I look among 9 crystals of three elements for one with a minimum direct gap of 4.2 eV, to within 0.1 eV. Each candidate is calculated in turn with PBE in FLEUR. The structures were relaxed beforehand with PBEsol, not with the method used here. For all candidates the mean atomic mass is known beforehand, as listed here:

```
candidate                 mean atomic mass (u)
GaBP2 (P-4m2)                               36
KScO2 (R-3m)                                29
CaSnS2 (R-3m)                               56
ZrGeO4 (Pc)                                 38
AlTlSe2 (I4/mcm)                            97
KTaO3 (cubic perovskite)                    54
GaCuO2 (P6_3/mmc)                           41
Si7Ge8Sn (P-4m2)                            56
LuYO3 (I4/mcm)                              62
```

Earlier results for crystals of three elements show that those with a higher mean atomic mass mostly have a smaller minimum direct gap. I use this to choose the next candidate.

I begin with AlTlSe2 and get 0.4 eV.

The result is too low. Next is GaCuO2, with a mean atomic mass of 41 u, which is lower. It gives 1.7 eV.

That is below the target. I move to a lower mean atomic mass and take KScO2 (29 u), which gives 4.2 eV.

That is the one. I stop here.